We ask at which biaxial strain in the (10-10) plane the band gap of CaCdF4 (R-3m) reaches 7.78 eV, within 0.01 eV, and answer with GLLB-SC calculations in GPAW. The calculations start from crystal structures that PBE has already relaxed. Here the calculation accepts only a few settings, namely 0, +0.75, +1.5 and +2.25 %.

We begin at 0 %, which gives 7.84 eV.

Our first choice is the setting at one end of the range, and the result is too high. Only one side is left to search. We continue with +1.5 %, which gives 7.70 eV.

We fit a straight line to the last two runs and read off about +0.64 %. The run at +0.75 %, nearest to that, gives 7.78 eV.

We are now within the tolerance, so no further run is needed. The search takes three runs in total.